Fe2Co2NiPt (Amm2): setting the density by way of the biaxial strain in the (001) plane

For Fe2Co2NiPt (Amm2), where does the density hit 10.893 g/cm³, to within 0.008 g/cm³, as we vary the biaxial strain in the (001) plane? We find out with PBE in VASP. Now, runs can be done at -2, -1, 0, +1 and +2 %, but not at any other setting.

Our opening run at 0 % yields 10.997 g/cm³.
What we have so far is too high. Physics helps here: stretching a crystal usually lowers its density. Following that, the next setting is +2 %, and it gives 10.897 g/cm³.
That is close enough, and with two runs made the search is finished.